Finding the pressure that gives WSeS (R3m) its desired minimum direct gap

At which pressure does the minimum direct gap of WSeS (R3m) reach 2.317 eV, within 0.004 eV? Calculations with HSE06@PBE in GPAW 26.7.0 are used to answer this question. The atomic positions and cell shapes come from a prior relaxation at the PBE+D3(BJ) level. Within this study, a crystal can be computed at 0, 1, 2 and 3 GPa only.

The first run, at 2 GPa, gives 2.373 eV. This is too high, and a single run does not show which way to go, so a second run is made at 3 GPa. It gives 2.400 eV.

Drawing a straight line through the last two points places the target near -0.1 GPa. The run is made at 0 GPa, the nearest possible setting, and returns 2.315 eV. With this result inside the tolerance, the search is complete after three runs.